# The mean nearest-neighbour distance across crystals of space group Pmm2 that contain lead: a search for a set value

Among 10 crystals of space group Pmm2 that contain lead, one with a mean nearest-neighbour distance of 2.533 Å to within 0.010 Å is sought. Candidates are calculated one after another, using PET-MAD-S 1.6 in UPET 0.3.1.

The following table lists the mean atomic mass, already known, for each candidate.

| candidate | mean atomic mass (u) |
|---|---|
| Si5Ge8Pb3 | 84 |
| CaZr2PbS6 | 62 |
| MgZr2PbS6 | 61 |
| ZnPbSeS | 96 |
| SrZr2PbS6 | 67 |
| LaPt2GePb | 162 |
| CaSn2PbO6 | 58 |
| Zr2CdPbS6 | 69 |
| SnPbSe2 | 121 |
| SiGe2Pb | 95 |

Earlier results show that for crystals of space group Pmm2 that contain lead the mean nearest-neighbour distance is mostly larger when the mean atomic mass is higher. The choice of candidates follows this trend.

For the first candidate, SnPbSe2, the mean nearest-neighbour distance comes out as 2.963 Å.

Since the value exceeds the target, the search moves to a lower mean atomic mass and takes MgZr2PbS6 (61 u). Its result is 2.447 Å.

A straight line through the last two results places the target at a mean atomic mass of about 71 u. Of the remaining candidates, Zr2CdPbS6 comes closest, at 69 u, and gives 2.506 Å.

As the result lies below the target, Si5Ge8Pb3 is chosen next for its higher mean atomic mass of 84 u. It yields 2.488 Å.

The value for Si5Ge8Pb3 runs counter to the rule of thumb and moves away from the target. Factors other than the mean atomic mass evidently contribute, and further candidates are examined. Since the value falls short of the target, the search moves to a higher mean atomic mass and takes SiGe2Pb (95 u). Its result is 2.527 Å.

With this result the target of 2.533 Å is met within the tolerance, and the search among the crystals ends here.